For Ni2SiGe (Pmm2), a mean nearest-neighbour distance of 2.3928 Å is wanted, within 0.0020 Å. The strain along [001] under uniaxial stress that gives it is found from MACE-MPA-0 calculations in MACE. Calculations can be carried out at 0, +0.8, +1.6 and +2.4 %, and at no other settings.

A first run at 0 % gives 2.3743 Å. The present value is too low. The side to search is set by a known relation: stretching a crystal usually moves its atoms apart. Accordingly +0.8 % is used. It yields 2.3921 Å. The result is close enough to 2.3928 Å, and the search is complete.